Determination of the biaxial strain in the (111) plane required for a target mean nearest-neighbour distance in BaZrO3 (cubic perovskite)

The aim was to identify the biaxial strain in the (111) plane at which BaZrO3 (cubic perovskite) has a mean nearest-neighbour distance of 2.2738 Å, within 0.0010 Å. To this end, PBE calculations were carried out with GPAW. The available settings are restricted to -1, 0, +1 and +2 %.

At 0 %, a value of 2.2871 Å was obtained. The value obtained so far was too high. Since stretching a crystal usually moves its atoms apart, the search moved to -1 %, which gave 2.2740 Å. This is within the tolerance, and the search was therefore ended.